We ask at which strain along [111] under uniaxial stress the phonon-limited hole mobility at 300 K across the stress of ZnTe (zinc blende) reaches 330 cm²/(V s), within 8 cm²/(V s). PBEsol calculations in Quantum ESPRESSO 7.5 answer this. Mobilities combine HSE06 bands (VASP) with GGA electron–phonon couplings (Quantum ESPRESSO). Calculations are available only at 0, +1, +2 and +3 %.

At 0 %, the result is 168 cm²/(V s). The search began at an end of the available settings. That result falls short of the target. The next candidate is +2 %, on the only side left. It yields 302 cm²/(V s).

The change was in the right direction but too small. We go further, to +3 %, and obtain 333 cm²/(V s). This value is close enough to 330 cm²/(V s). The search is complete after three runs. An interpolation between the runs places exactly 330 cm²/(V s) at about +2.90 %.